Which of these 12 crystals that contain indium has a band gap of 1.429 eV, within 0.060 eV? I calculated the band gap with LDA in FLEUR MaX-R8.1, one candidate at a time. All structures come from an earlier relaxation with PBEsol.

This table gives the mean atomic mass of each candidate, known before the search.

```
candidate  structure  mean atomic mass (u)
In2Au      CdI2 type                 142.2
Mg2In3As3       P4mm                  77.2
YIn2N3         P-3m1                  60.1
GaInAs2        P-4m2                  83.6
Ga2InP3           Cm                  57.9
AlIn2AsP2       P3m1                  65.6
Ga2InN3        P-3m1                  49.4
GaIn3P4        P-43m                  67.3
GaInO3      P6_3/mmc                  46.5
In3AgSn           Cm                 114.2
In2O3          P-3m1                  55.5
LaInO3          R-3c                  60.3
```

Earlier results for crystals that contain indium show that those with a higher mean atomic mass mostly have a smaller band gap. I used this to guide the choice. First candidate: GaIn3P4, with 0.636 eV. Too low. I moved to GaInO3, whose mean atomic mass is lower at 46.5 u, and got 1.467 eV. That matches the target of 1.429 eV within the tolerance, so this crystal is the one, found after two runs.